## Tuning the in-plane stress of Cd3Pb3Se4S2 (P4mm) by biaxial strain in the (110) plane

At which biaxial strain in the (110) plane does the in-plane stress of Cd3Pb3Se4S2 (P4mm) reach 0.952 GPa, within 0.200 GPa? We answered this with calculations using PBE in VASP 6.6.1. The available runs are restricted to -1.6, -0.8, +0.8 and +1.6 %, and intermediate settings were not computed.

The search began at +1.6 %, where the value is 1.604 GPa. So far the result is too high. Because more stretching needs more tensile stress, the search continued with +0.8 % and obtained 0.882 GPa. The result falls within the tolerance, so no further runs are needed. In total the search took two runs. Between the runs, an interpolation places the exact value of 0.952 GPa at roughly +0.878 %.